For W3MoO12 (Amm2), we seek the strain along [010] under uniaxial stress at which the mean nearest-neighbour distance comes to 1.813 Å within 0.001 Å, using PET-MAD-S 1.6 calculations in UPET. Calculations are available only at -2.4, -1.2, 0, +1.2 and +2.4 %, so the answer must be chosen from these settings.

The first run, at -2.4 %, gives 1.802 Å. Because stretching a crystal usually moves its atoms apart, a value that is too low calls for a move to -1.2 %. That setting gives 1.804 Å. The last step went the right way but not far enough, so the next run goes further, to 0 %. It gives 1.807 Å. A straight line through the two latest results gives about +2.4 % for the target. The nearest available setting, +2.4 %, yields 1.813 Å. The target of 1.813 Å is thereby reached within the tolerance, after four runs in total.

A complete list of the runs, in the order they were made, appears in the table below.

| strain (%) | mean nearest-neighbour distance (Å) |
|---|---|
| -2.4 | 1.802 |
| -1.2 | 1.804 |
| 0 | 1.807 |
| 2.4 | 1.813 |